At which number of layers does the minimum direct gap of GaS (P6_3/mmc) reach 2.6 eV, within 0.1 eV? This is answered with PBE+D3(BJ) calculations in Quantum ESPRESSO. The accessible settings are limited to 1, 2, 3 and 4 layers, and no intermediate values can be run.

Starting at 3 layers, the result is 1.9 eV. To find the direction, a second run is made at 4 layers, because the first value is too low. The result is 1.8 eV.

Wrong direction. At 2 layers, on the other side, the result is 2.2 eV. This moved toward the target without reaching it, so 1 layer is tried next and gives 2.7 eV. This meets the target of 2.6 eV within the tolerance, and no further runs are needed after four runs.